Looking for a target volume per atom among crystals that contain iodine

We are looking for a crystal among 13 crystals that contain iodine with a volume per atom of 50.6 Å³, give or take 0.7 Å³. Each candidate is calculated in turn with SCAN in GPAW 26.7.0.

For each candidate the mean atomic mass is already available:

| candidate | mean atomic mass (u) |
|---|---|
| KI (CsCl type) | 83 |
| CsI (CsCl type) | 130 |
| CsTlI2 (P-3m1) | 148 |
| KI (rock salt) | 83 |
| AgI (wurtzite) | 117 |
| NaI (rock salt) | 75 |
| RbPbI3 (cubic perovskite) | 135 |
| RbI (rock salt) | 106 |
| AgI (zinc blende) | 117 |
| CaCdAsI (P-6m2) | 89 |
| RbI (CsCl type) | 106 |
| CsRbI2 (P4/mmm) | 118 |
| LiI (rock salt) | 67 |

In earlier results for crystals that contain iodine, the crystals with a larger volume per atom were mostly the ones with a higher mean atomic mass, so we use the mean atomic mass to guide the search. The first candidate is RbI (rock salt), and its volume per atom comes out as 49.8 Å³. To bring the value up, we choose a crystal with a higher mean atomic mass, namely AgI (zinc blende) (117 u). The result is 35.3 Å³. The result for AgI (zinc blende) moved away from the target, against the rule of thumb, so the mean atomic mass is not all that counts here. We carry on with the search. Since that falls short, we go for a higher mean atomic mass. CsTlI2, with a mean atomic mass of 148 u, gives 50.1 Å³. So this crystal matches within the tolerance, and the search stops here.